### Finding the pressure that gives Sr2CaF6 (Immm) the wanted lattice parameter a

Using Quantum ESPRESSO 7.5 with PBEsol, I searched for the pressure at which the lattice parameter a of Sr2CaF6 (Immm) comes to 3.898 Å, within 0.010 Å. The runs are limited to the following settings: 0, 5, 10 and 15 GPa.

Starting at 0 GPa gives 3.998 Å.

Pressure usually shortens the lattice parameters. Given that the value is too high, 5 GPa is the sensible next setting, and it gives 3.920 Å.

Good direction, too small a step. At 10 GPa the result is 3.859 Å.

This search ends without a match. The target, 3.898 Å, falls between the results for the neighbouring settings 5 GPa and 10 GPa, and neither is close enough. 5 GPa comes nearest, with 3.920 Å. A linear estimate puts the target at roughly 6.8 GPa.